Among 9 films that contain selenium, we look for an ionisation energy of 7.6 eV within 0.1 eV, calculating one candidate after another with PBE0@PBE in GPAW. Structures used here come from earlier relaxations with PBE. Known values of the band gap, from earlier calculations, are as follows:

| candidate | crystal structure | film | band gap (eV) |
|---|---|---|---|
| Ga4TeSe5(010) | – | 12 Å, Te at the surface | 2.7 |
| NaBiSeS(100) | Pmn2_1 | 6.3 Å | 2.5 |
| Zn3TeSeS(11-20) | P3m1 | 8.2 Å | 3.3 |
| Si5Se2O8(0001) | – | 9 Å, Se at the surface | 4.3 |
| NaGaSe2(101) | I4/mcm | 4.9 Å | 3.4 |
| ZrCdSeC(11-20) | P3m1 | 4.0 Å | 2.9 |
| MgPbSeS(11-20) | R3m | 8.1 Å | 3.3 |
| MgZnSe2(11-20) | P3m1 | 8.3 Å | 4.0 |
| LiInSe2(010) | Pna2_1 | 4.3 Å | 3.9 |

Candidates are chosen using a trend seen in earlier results for films that contain selenium. Those with a larger band gap mostly show a higher ionisation energy.

We begin with Zn3TeSeS(11-20), which gives 6.5 eV.

This is too low, so the next candidate has a larger band gap: MgZnSe2(11-20), with 4.0 eV. It gives 7.1 eV.

The value is short of the target, so we pick Si5Se2O8(0001), whose band gap is larger at 4.3 eV. The calculation gives 7.6 eV.

This is within the tolerance, so this crystal is the one sought.